For KTcO4 (I4_1/a), the pressure is varied until the maximum zone-centre phonon frequency without LO shift is within 1 cm⁻¹ of 927 cm⁻¹. The runs use MACE-MPA-0 in MACE. The available settings are limited to 0, 3, 6, 9 and 12 GPa.

The first run, at 0 GPa, gives 911 cm⁻¹.

Starting from an extreme setting gave a value that is too low. That leaves settings on one side only, and the next run, with 3 GPa, gives 920 cm⁻¹.

Fitting a straight line to the last two results puts the target near 5.3 GPa. The run is made at 6 GPa, the nearest available setting, giving 927 cm⁻¹.

This meets the target within the tolerance. The search ends after three runs.

The table below lists all runs described above in the order they were performed.

```
pressure (GPa)  max. phonon at Γ, no LO shift (cm⁻¹)
0                                                911
3                                                920
6                                                927
```